Finding the right pressure for a chosen minimum direct gap in Ga2B3P2N3 (Cm)

The goal is a minimum direct gap of 1.801 eV for Ga2B3P2N3 (Cm), give or take 0.004 eV. The question is what pressure gets there. We use PBEsol calculations in SIESTA to find out. The atom positions and cell shapes come from an earlier relaxation with PBE. Runs were possible at a fixed set of settings only. These were 0, 5, 10 and 15 GPa.

We start at 0 GPa. The result is 1.885 eV.

The search began at an extreme setting. The result came out too high. Only settings on one side can bring it down, so 5 GPa is next. The new value is 1.867 eV.

The change helped but fell short. A run further along, at 15 GPa, gives 1.801 eV.

That meets the target of 1.801 eV. The answer is 15 GPa, with 1.801 eV, found after three runs.

Here are all the runs from this search, in the order they were carried out.

```
pressure (GPa)  minimum direct gap (eV)
0                                 1.885
5                                 1.867
15                                1.801
```